Calculations with PBEsol, performed in GPAW, were used to establish at which biaxial strain in the (001) plane the Fermi velocity of PdBi2 (I4/mmm) came to 9.136 ×10⁵ m/s within a tolerance of 0.020 ×10⁵ m/s. Structural relaxation had been carried out separately, with PBE+D3(BJ), prior to these calculations. Runs were possible only at the following settings: -2.4, -1.2, 0, +1.2 and +2.4 %.

At +2.4 %, the initial calculation yielded 8.677 ×10⁵ m/s. Because the opening run sat at an extreme of the range and its result fell short of the target, the search continued from the one side left open. Setting 0 % was tried next and yielded 9.000 ×10⁵ m/s. The last two results, joined by a straight line, pointed to roughly -1.0 %. Since -1.2 % was the nearest available setting, the run was made there, giving 9.096 ×10⁵ m/s. The direction of the last step was correct, but the target had not yet been reached. A run at -2.4 % gave 9.144 ×10⁵ m/s. This value satisfied the tolerance set for the target, and the search finished after four runs in total. Interpolated between the runs, a value of exactly 9.136 ×10⁵ m/s corresponded to about -2.20 %.